# Which of the crystals of space group P2/m that contain tellurium has the wanted mean nearest-neighbour distance

Goal: find, among 10 crystals of space group P2/m that contain tellurium, a crystal whose mean nearest-neighbour distance is 2.81 Å within 0.01 Å. Calculations use rev-vdW-DF2 in VASP 6.6.1, one candidate at a time.

Known mean atomic mass for all candidates:

```
candidate    mean atomic mass (u)
ZrHfTe2Se2                 113.81
HfCrTe2S2                   91.63
TaPtTe4                    147.74
GeSnSb8Te14                122.99
Hf2TeSeS2                  104.61
MnTeS                       71.53
TiSnTe4                    112.83
Zr2TiMoTe8                 112.26
NbPtTe2Se2                 116.85
HfNbTe4                    130.30
```

Guiding the choice: in earlier results for crystals of space group P2/m that contain tellurium, those with a higher mean atomic mass mostly had a larger mean nearest-neighbour distance. For Hf2TeSeS2, the first candidate, the calculated mean nearest-neighbour distance is 2.62 Å. Since this falls short, a candidate with a higher mean atomic mass is chosen: HfNbTe4 (130.30 u), which returns 2.83 Å. A linear estimate from the last two results places the target near a mean atomic mass of 127.85 u. The closest remaining candidate is GeSnSb8Te14 (122.99 u), which gives 3.05 Å. So the rule of thumb fails for GeSnSb8Te14, whose result moved away from the target. Other factors besides mean atomic mass are at work, and the search continues. With the value too high, Zr2TiMoTe8 comes next for its lower mean atomic mass of 112.26 u, and it gives 2.80 Å. Close enough to 2.81 Å. This crystal is the one, found after four runs.